Finding the strain along [010] under uniaxial stress that gives Mg3ZnO4 (Cmmm) the mean nearest-neighbour distance we want

We run UPET with PET-OMat-S on Mg3ZnO4 (Cmmm) and change the strain along [010] under uniaxial stress until the mean nearest-neighbour distance lands on 2.119 Å, within 0.002 Å. Here the calculations cover -2.4, -1.6, -0.8 and 0 % and no other settings.

At 0 %, our first calculation gives 2.126 Å.

Right now we are too high. Here the physics helps: stretching a crystal usually moves its atoms apart. That points us to −0.8 %, which gives 2.115 Å. Between −0.8 % and 0 % there is no other setting, and the target of 2.119 Å lies between their results. Neither is within the tolerance, so we report the closer one, −0.8 %, with 2.115 Å. Linear interpolation puts the target at about −0.51 %.